For BiSCl (Pnma), the pressure is sought at which the effective hole mass comes to 0.667 mₑ within 0.010 mₑ. The runs use r2SCAN+D3(BJ) in VASP 6.6.1. Calculations are available only at the following settings: 0, 1.5, 3 and 6 GPa.

The first run, at 6 GPa, gives 0.529 mₑ. A value that is too low at an extreme setting leaves one direction open. The search moves to 3 GPa, which gives 0.610 mₑ. A straight line through the last two runs reaches the target at about 0.9 GPa. The nearest available setting, 1.5 GPa, gives 0.666 mₑ. This is within the tolerance, which ends the search after three runs.